Tuning the volume per atom of ZnCdO2 (Pmc2_1) by strain along [001] under uniaxial stress

The aim is to find the strain along [001] under uniaxial stress that gives ZnCdO2 (Pmc2_1) a volume per atom of 14.489 Å³, to within 0.006 Å³. Runs with PBE in GPAW settle the question. Runs are available only at the following settings: 0, +1, +2 and +3 %.

Starting at 0 %, the calculation gives 14.407 Å³. At this point the value is too low. We know that stretching a crystal usually gives it more volume. Following that, the next choice is +1 %, and the result is 14.449 Å³. Drawing a straight line through the last two results puts the target near +2.0 %. The closest setting on offer is +2 %, and it gives 14.490 Å³. That is within the tolerance of the target, so the search ends after three runs in total.